Which of 12 crystals that contain germanium had a bulk modulus of 177.18 GPa, within 6.00 GPa? To find out, we calculated the bulk modulus of one candidate at a time, using r2SCAN+rVV10 in VASP 6.6.1. The mean nearest-neighbour distance of each candidate was already known from earlier calculations. We listed these values in the table below.

```
candidate           mean nearest-neighbour distance (Å)
ZrGeN2 (R-3m)                                     2.290
ZrGeO4 (I-4m2)                                    1.927
Ge3Te2Se (P3m1)                                   2.758
SiGe (zinc blende)                                2.395
GeS (Pnma)                                        2.427
SiGe3 (P-4m2)                                     2.417
GeSeS (P3m1)                                      2.470
GeSnTeSe (Pm)                                     2.704
InGeTe3 (P-31m)                                   2.632
SiGe7 (P-43m)                                     2.426
HfGeN2 (R-3m)                                     2.267
GeSnN2 (R-3m)                                     2.292
```

We used a trend seen in earlier results for crystals that contain germanium: those with a larger mean nearest-neighbour distance mostly had a lower bulk modulus. This guided which candidate we picked.

We started with Ge3Te2Se. Its bulk modulus was 38.03 GPa. The result was below the target. We therefore picked ZrGeN2, with a smaller mean nearest-neighbour distance of 2.290 Å, and got 167.59 GPa. We drew a straight line through the last two results. It reached the target at a mean nearest-neighbour distance of about 2.255 Å, so we took HfGeN2, the closest remaining candidate at 2.267 Å. It gave 177.80 GPa. That was close enough, and we had found the crystal we were after.